**A screen of crystals of four elements by volume per atom**

The aim is to find, among 9 crystals of four elements, a crystal with a volume per atom of 13.94 Å³ within 0.40 Å³. Candidates are calculated one after another with PBE in SIESTA 5.4.2.

For every candidate, the mean atomic mass is known in advance and given below.

| candidate | mean atomic mass (u) |
|---|---|
| Hf2TiRuN4 (Pmmm) | 70.24 |
| LuYTa2O8 (P2) | 62.81 |
| Na2TaNbS6 (R3) | 51.22 |
| NiAgAu2Sn2 (Cmcm) | 132.99 |
| Ti2TaPd3Ge3 (Amm2) | 90.43 |
| ZrZn2GeO6 (R3) | 39.06 |
| Zn2Hg3Te4Se (Imm2) | 132.19 |
| NiPt3Si2Ge2 (Pm) | 105.67 |
| Ti2NbVSi4 (Pmmm) | 43.99 |

Among crystals of four elements, a higher mean atomic mass mostly goes with a larger volume per atom, according to earlier results. The search uses this to choose the next candidate.

First in line is Zn2Hg3Te4Se, with a calculated value of 31.72 Å³. The result lies above the target. The next candidate therefore has a lower mean atomic mass: ZrZn2GeO6, at 39.06 u, which gives 11.06 Å³. A linear estimate based on the last two results points to a mean atomic mass of about 52.04 u, and Na2TaNbS6, the nearest remaining candidate at 51.22 u, yields 21.93 Å³. A linear estimate from the last two results places the target near a mean atomic mass of 42.28 u. The closest remaining candidate is Ti2NbVSi4 (43.99 u), which yields 14.70 Å³. The search ends here without a match. From the results so far and the rule that guided the search, the wanted crystal should have a mean atomic mass between 39.06 u and 43.99 u, but none of the untried candidates falls in that range. The closest result came from Ti2NbVSi4, at 14.70 Å³.